I search for the biaxial strain in the (001) plane that gives Mg2VInO6 (Cc) a band gap of 2.155 eV (tolerance 0.020 eV), calculating with r2SCAN in VASP. I can only run the calculations at 0, +1, +2 and +3 %.

Run 1, at 0 %, gives 2.421 eV. The first run already sat at an end of the available settings and gave a value that is too high. Only one direction is left to try. I took +1 %, which gives 2.314 eV. That moved the right way but not far enough, so I go further, to +2 %. It gives 2.197 eV. Right direction, too small a step. Next run at +3 %: 2.090 eV. Between +2 % and +3 % there is no further setting to try. Their results bracket 2.155 eV, but neither falls within the tolerance. I note +2 % as the closest, with 2.197 eV, and a linear estimate of about +2.4 % for where 2.155 eV would be reached.